**Finding a crystal with a chosen density among crystals of space group I4mm that contain nitrogen**

There are 11 crystals of space group I4mm that contain nitrogen to choose from. The target is a density of 4.69 g/cm³, with a tolerance of 0.30 g/cm³. The candidates are calculated one after another with PBE in VASP 6.6.1.

The table below shows the known mean atomic mass of each candidate.

```
candidate   mean atomic mass (u)
TiNb2CN2                    45.6
Y2Sc2AlN5                   36.5
Sc4Al2GaN7                  28.7
Hf3TiCN3                    79.7
Zr2V3C2N3                   40.1
Zr2Ta3C2N3                  79.1
Zr3Hf2CN4                   69.9
Zr2HfCN2                    66.8
Zr3Hf3WN7                   77.9
Zr2Nb3C2N3                  52.7
ScAlGaN3                    30.6
```

We use a trend to guide the search. For crystals of space group I4mm that contain nitrogen, earlier results link a higher mean atomic mass to a higher density in most cases.

For the first run, I chose Zr2Nb3C2N3. Its calculated density is 7.55 g/cm³. This is too high. The next choice is ScAlGaN3, which has a lower mean atomic mass of 30.6 u. Its result is 5.06 g/cm³. The last result is above the target. So I looked for a lower mean atomic mass. Sc4Al2GaN7 has a mean atomic mass of 28.7 u and gives 4.51 g/cm³. This crystal meets the target. No further candidates need to be checked.